The search covers 16 crystals of two elements. The goal is a mean nearest-neighbour distance of 2.25 Å within 0.04 Å, calculated for each candidate in turn with rSCAN in VASP. The table gives the mean atomic mass, already known, for every candidate.

```
candidate	structure	mean atomic mass (u)
IrSe2	rutile	116.7
GaIn2	P-62m	99.8
ZnO	wurtzite	40.7
CrB	Cmcm	31.4
ZnTe	P6_422	96.5
YbH2	Pnma	58.4
SiPb	I-4m2	117.6
Nb3Ga	Pm-3n	87.1
BeO	zinc blende	12.5
PbSe2	Pbcn	121.7
InP	zinc blende	72.9
Ta5Si3	I4/mcm	123.6
MgF2	fluorite	20.8
WN	WC type	98.9
Mg3P	Cu3Au type	26.0
HfC	rock salt	95.3
```

For crystals of two elements, previous calculations show that mean atomic mass and mean nearest-neighbour distance mostly rise together. A higher mean atomic mass thus points to a larger mean nearest-neighbour distance, and we choose accordingly.

First you compute HfC and get 2.31 Å. That is too high, so the next candidate has a lower mean atomic mass: Nb3Ga, with 87.1 u. It gives 2.67 Å. With Nb3Ga, the value moves the wrong way. The mean atomic mass does not tell the whole story, so you keep searching. To bring the value down, you take YbH2, with a lower mean atomic mass (58.4 u), and obtain 2.24 Å. That matches the target of 2.25 Å, and the search ends after three runs.